## Biaxial strain in the (010) plane needed for a given strain normal to the plane of Ti3VSi4 (Pmmm)

For Ti3VSi4 (Pmmm), the biaxial strain in the (010) plane is adjusted until the strain normal to the plane comes to -3.03 %, within 0.60 %. The strain normal to the plane is calculated with MACE-MPA-0 in MACE. Runs are available only at -3, -1.5, +1.5 and +3 %.

The search starts at -3 %. The result is 4.91 %. So far the result is too high. Because a crystal that is stretched in a plane usually gets thinner across it, the search moved to +1.5 %. That run gave -3.34 %. This value lies close enough to the target of -3.03 %. The search is complete. Interpolation between the runs puts an exact -3.03 % at about +1.33 %.